At which strain along [11-20] under uniaxial stress does GaInN2 (P3m1) reach a volume per atom of 13.97 Å³, within 0.01 Å³? We answer that by running PBE calculations in VASP. The runs are limited to 0, +1, +2 and +3 %, with nothing in between.

First try: 0 %, which gives 13.91 Å³. So far the result is too low. The physics helps here: stretching a crystal usually gives it more volume. Following that, we pick +2 %, which comes out at 14.04 Å³.

A linear estimate based on the last two runs says about +0.9 %. The nearest setting we have is +1 %, giving 13.97 Å³. This result meets the target within the tolerance, and with three runs made, we're finished.